## Which biaxial strain in the (001) plane brings the in-plane stress of Ni5Pt2IrSi8 (Pm) to its target value

For Ni5Pt2IrSi8 (Pm) we set out to find the biaxial strain in the (001) plane at which its in-plane stress reaches -3.9 GPa, within 0.8 GPa, by calculation with PET-MAD-S 1.6 in UPET. Only the settings -2.4, -1.2, +1.2 and +2.4 % were available for runs, and no values between them have been computed.

We began at -2.4 % and obtained -8.7 GPa. Since more stretching needs more tensile stress, and the value found so far was too low, the search shifted to -1.2 %, where the result was -4.2 GPa. Since this is within the tolerance, the search was complete.